For SiGeSn2 (R3m), we want the pressure at which its mean nearest-neighbour distance equals 2.5107 Å within 0.0010 Å. Runs with PET-OMAD-S in UPET 0.3.1 settle this. The settings available for the runs were 0, 0.5, 1 and 1.5 GPa, and no others.

We start at 1.5 GPa, which gives 2.4902 Å. The value so far is too low. Since pressure usually brings the atoms closer together, the next setting should lie on the side that corrects this, so we try 1 GPa, which gives 2.4968 Å. A straight line through the last two runs reaches the target at about -0.05 GPa. The nearest available setting is 0 GPa, which gives 2.5108 Å. That is close enough to the target of 2.5107 Å, and the search stops after three runs.

For reference, every run from this section is collected in the following table, in the order it was carried out.

```
pressure (GPa)  mean nearest-neighbour distance (Å)
1.5                                          2.4902
1                                            2.4968
0                                            2.5108
```